Among 13 crystals that contain gallium, one with a band gap of 3.059 eV to within 0.100 eV was sought. Candidates were calculated one at a time with PBEsol in VASP.

For reference, the table below lists the mean nearest-neighbour distance of all candidates, taken from earlier calculations.

| candidate | mean nearest-neighbour distance (Å) |
|---|---|
| LuGaO3 (Cm) | 1.88 |
| Ga2InSb2As (Imm2) | 2.55 |
| AlGaIn2P4 (I-4) | 2.41 |
| Ga3InSb4 (P3m1) | 2.67 |
| GaIn2BiSb2 (Imm2) | 2.77 |
| GaIn4AsP4 (Cm) | 2.48 |
| Al2Ga3InAsN5 (P3) | 1.99 |
| LaGaPb (P6_3/mmc) | 2.94 |
| Ga4AsPN2 (Amm2) | 2.11 |
| ScAl2GaN4 (P2/m) | 2.06 |
| Ga2InB2As5 (I-4m2) | 2.28 |
| GaNi3 (Cu3Au type) | 2.50 |
| Al2GaN3 (Pm) | 1.90 |

For crystals that contain gallium, earlier results indicate that the band gap is mostly smaller where the mean nearest-neighbour distance is larger. This relation was used to choose candidates. For AlGaIn2P4, the first candidate, the result is 1.428 eV. Since the value falls short, a candidate with a smaller mean nearest-neighbour distance comes next. That is Al2GaN3 (1.90 Å), which gives 3.120 eV. This matches 3.059 eV within the tolerance, and the search ends with this crystal.